Which biaxial strain in the (0001) plane gives MgI2 (CdI2 type) a density of 4.449 g/cm³, within 0.010 g/cm³? Calculations with PBE+D3(BJ) in GPAW will tell us. Before guessing, remember that the setting can only be -1.2, 0, +1.2 and +2.4 %, because those are the runs we are able to do.

The first run, at 0 %, gives 4.595 g/cm³. We are too high at this point. The physics helps here: stretching a crystal usually lowers its density. So we move to +1.2 %, and that gives 4.519 g/cm³.

From a linear estimate based on the last two runs, the target should be near +2.3 %, so the next run is at +2.4 %, the nearest available, giving 4.446 g/cm³. That is within the tolerance, so we stop.